The task is to find the biaxial strain in the (0001) plane that brings the mean nearest-neighbour distance of W2SeS3 (P-3m1) to 2.4477 Å, within 0.0020 Å. Calculations with GFN1-xTB in tblite answer it. At present the workflow accepts just the settings -1.2, 0, +1.2 and +2.4 %.

We begin with a run at 0 %, which gives 2.4348 Å. The result so far is too low. Since stretching a crystal usually moves its atoms apart, the search moves to +1.2 %, which gives 2.4428 Å. A straight line through the last two runs reaches the target at about +1.9 %. The nearest available setting is +2.4 %, and it gives 2.4516 Å. No setting meets the tolerance. The neighbouring settings +1.2 % and +2.4 % bracket 2.4477 Å, and +2.4 % comes closest with 2.4516 Å. Interpolating linearly between them puts the target at about +1.9 %.